We search 8 films with (001) faces that contain antimony for a net spin moment per atom of 1.2 μB, within 0.1 μB, calculating one candidate at a time with PBE in VASP 6.6.1.

The table lists the density of states near the Fermi level of every candidate, taken from earlier calculations.

| candidate | crystal structure | film | DOS within 0.2 eV of the Fermi level (states/eV per atom) |
|---|---|---|---|
| Fe3Ni2Sb10(001) | – | 8 Å, Ni at the surface | 0.89 |
| GdScSb2(001) | – | 12 Å, Gd at the surface | 0.20 |
| FeSb2(001) | – | 8 Å, Fe at the surface | 0.93 |
| Mn2AlSb(001) | P2_1 | 4.9 Å | 0.62 |
| MnCrAlSb(001) | P2_1 | 9.9 Å | 0.78 |
| Fe3Co2Sb10(001) | – | 8 Å, Co at the surface | 0.95 |
| Mn3SbP2(001) | – | 9 Å, Sb at the surface | 0.69 |
| Cr2Fe3Sb10(001) | – | 8 Å, Cr at the surface | 0.96 |

For films with (001) faces that contain antimony, previous calculations show a trend: as the density of states near the Fermi level rises, the net spin moment per atom mostly falls. A higher density of states near the Fermi level therefore suggests a smaller net spin moment per atom.

We begin with Mn2AlSb(001). Its net spin moment per atom comes out as 1.5 μB. Too high. The next candidate should have a higher density of states near the Fermi level, so we take MnCrAlSb(001) (0.78 states/eV per atom). Its result is 1.2 μB. The search stops here, since this crystal meets the requirement. It took two runs.